Among 12 crystals of space group Pm, we look for one whose shear modulus comes to 26.2 GPa, with a tolerance of 2.0 GPa. We compute the shear modulus candidate by candidate, using PET-MAD-S 1.6+D3(BJ) in UPET. The table below lists the mean nearest-neighbour distance for each candidate, taken from earlier calculations.

| candidate | mean nearest-neighbour distance (Å) |
|---|---|
| Bi4S4BrCl3 | 2.7148 |
| GaIn3Te4 | 2.7306 |
| YAlGa2N4 | 1.9385 |
| ZrPtSe2S2 | 2.4791 |
| YAl2Ga4InN8 | 1.9382 |
| La2BrCl5 | 2.9497 |
| Mo4TeSeS6 | 2.4403 |
| In4AsP3 | 2.5532 |
| Al6SbAsP4 | 2.3917 |
| Ga4AsP3 | 2.3583 |
| Al4AsP3 | 2.3715 |
| Sb4Te2SeS3 | 2.6746 |

For crystals of space group Pm, earlier results link a larger mean nearest-neighbour distance to a lower shear modulus in most cases, and this guides the choice. The search opens with ZrPtSe2S2, which gives 21.1 GPa. This is below the target, so we pick a crystal with a smaller mean nearest-neighbour distance next: Al6SbAsP4, with a mean nearest-neighbour distance of 2.3917 Å. It gives 41.3 GPa. A straight line through the last two results places the target at a mean nearest-neighbour distance of about 2.4570 Å. Of the remaining candidates, Mo4TeSeS6 comes closest (2.4403 Å), and it gives 37.6 GPa. The search toward the target of 26.2 GPa ends without a match. Based on the results and the rule I follow, the mean nearest-neighbour distance should lie between 2.4403 Å and 2.4791 Å, but none of the candidates I have not yet tried falls there. The closest value belongs to ZrPtSe2S2: 21.1 GPa.